Which of 13 crystals that contain silicon has a volume per atom of 10.050 Å³, within 0.500 Å³, was determined by calculating the volume per atom of the candidates one by one with GFN1-xTB in tblite.

For each candidate, the mean atomic mass is already known and is given in the table below.

| candidate | mean atomic mass (u) |
|---|---|
| Si3Ge13 (P3m1) | 64.3 |
| Si5Ge3C2 (I-4m2) | 38.2 |
| SiGe2Sn (R3m) | 73.0 |
| Si4GeSn (I-4m2) | 50.6 |
| SiGe4Sn3 (Cm) | 84.3 |
| Si4GePbN8 (F-43m) | 36.0 |
| Si5Ge6Sn (Pm) | 57.9 |
| SiGe5Sn2 (I-42m) | 78.6 |
| SiGe2 (C2/m) | 57.8 |
| Si4Ge4Sn3Pb (Cm) | 80.5 |
| Si3Sn (P2/m) | 50.7 |
| ZnCo3Si5 (P3m1) | 42.5 |
| HfSi2N4 (P2_1/m) | 41.5 |

Among crystals that contain silicon, a higher mean atomic mass has been found in earlier results to go mostly with a larger volume per atom, and the selection was guided accordingly.

Initially, Si3Ge13 was calculated, and its volume per atom was found to be 23.872 Å³. The result lay above the target. Accordingly, a candidate with a lower mean atomic mass was selected, namely Si4GePbN8 (36.0 u), which gave 10.136 Å³. Agreement within the tolerance was thereby obtained, and the search among the crystals was ended after two runs.